Target: a volume per atom of 17.25 Å³ ± 0.02 Å³ for ZrSiS (P4/nmm), by adjusting the share of Zr replaced by Hf. Calculations: RPBE, Quantum ESPRESSO. The calculations can be run at 0, 25, 50, 75 and 100 % and at no other settings.

The first run, at 0 %, gives 17.45 Å³. 25 % is tried next and gives 17.35 Å³. It was the only direction left, because the first run used an extreme setting and its value was too high. From a linear estimate the target lies at about 50 %. Running at the nearest setting, 50 %, yields 17.25 Å³. This is within the tolerance, so the search ends.